For La2SO2 (P-3m1), the biaxial strain in the (10-10) plane is sought at which the maximum zone-centre phonon frequency without LO shift equals 395.8 cm⁻¹ to within 1.0 cm⁻¹. The runs are done with PBEsol in VASP. The available settings are limited to -1.2, 0, +1.2 and +2.4 %.

At 0 %, the first result is 403.7 cm⁻¹. Too high, but the direction is not yet known, so the next run is at +1.2 %. It gives 396.1 cm⁻¹. The value is close enough to the target, so no further run is needed. The search took two runs.